At which pressure does the volume per atom of TaNbC2 (P4/mmm) reach 10.81 Å³, within 0.02 Å³? This is answered with PBEsol calculations in VASP. Only the following settings can be run: 0, 2.5, 5 and 10 GPa.

A first calculation at 10 GPa gives 10.68 Å³. So far the result is too low. From physics we know that pressure lowers the volume per atom. Following that, the next run is at 5 GPa, which gives 10.82 Å³. The result falls within the tolerance. No further runs are needed.